This section searches 11 crystals that contain nitrogen for a crystal with a band gap of 1.630 eV, allowing a deviation of 0.200 eV. Calculations with WC in GPAW 26.7.0 are carried out for one candidate after another. All structures had first been relaxed using PBEsol, and these calculations start from the relaxed geometries. The mean atomic mass of each candidate is already known and is listed in the table below.

```
candidate          mean atomic mass (u)
Zn2SiGeN4 (Pc)                     35.9
Fe4N (Pm-3m)                       47.5
Y3InN4 (Pm-3m)                     54.7
YAl2InN4 (C2/m)                    39.2
KLi3H8N4 (I-4)                      7.8
AlBN2 (P3m1)                       16.5
AlGa3In2N6 (P3m1)                  45.8
Sc4AlInN6 (Pm)                     33.8
Si3N4 (P6_3/m)                     20.0
Al2Ga2AsN3 (Pm)                    38.8
HfSi3Ge2N8 (C2)                    37.1
```

Earlier results for crystals that contain nitrogen show that those with a higher mean atomic mass mostly have a smaller band gap. This guides the choice of candidates.

For the first candidate, Fe4N, the calculated band gap is 0.000 eV. The value falls short of the target. The next choice is Sc4AlInN6, which has a lower mean atomic mass of 33.8 u, and the calculation gives 0.846 eV. The last two results, joined by a straight line, indicate a mean atomic mass of about 21.1 u. The next candidate is therefore Si3N4, whose mean atomic mass of 20.0 u is closest, and the calculation gives 4.196 eV. The interval from 20.0 u to 33.8 u is where, according to the results and the guiding rule, the mean atomic mass of the wanted crystal should lie. None of the candidates not yet computed falls inside it, and the search therefore ended without a result. Its closest approach was Sc4AlInN6, at 0.846 eV.